Finding the pressure that gives W5Mo2N7 (P-6m2) the wanted density

Goal: a density of 14.456 g/cm³ for W5Mo2N7 (P-6m2), within 0.010 g/cm³, by tuning the pressure. Calculations: PBEsol in VASP. I can only run the calculations at 0, 2, 4 and 6 GPa.

Starting at 0 GPa, I get 14.246 g/cm³. Result is too low. From physics, pressure raises the density. Next I ran 4 GPa, and it gave 14.390 g/cm³.

The linear estimate from the last two runs is about 5.8 GPa. I used 6 GPa, the closest setting, and got 14.460 g/cm³. Close enough to 14.456 g/cm³. Search done.